## Finding the strain along [100] under uniaxial stress that gives ZrTi2Si2Ge (Cmmm) a chosen volume per atom

The task here is to find the strain along [100] under uniaxial stress at which the volume per atom of ZrTi2Si2Ge (Cmmm) comes to 16.31 Å³, within 0.01 Å³. We answer it by calculation with PBE in GPAW 26.7.0. Only a discrete set of settings can be examined here, namely -0.75, 0, +0.75 and +1.5 %.

The first run, at 0 %, gives 16.34 Å³. The value so far is too high. Since stretching a crystal usually gives it more volume, the next setting lies on the side that corrects this, and it is -0.75 %. It gives 16.31 Å³. With this result inside the tolerance, the search is complete. It took two runs.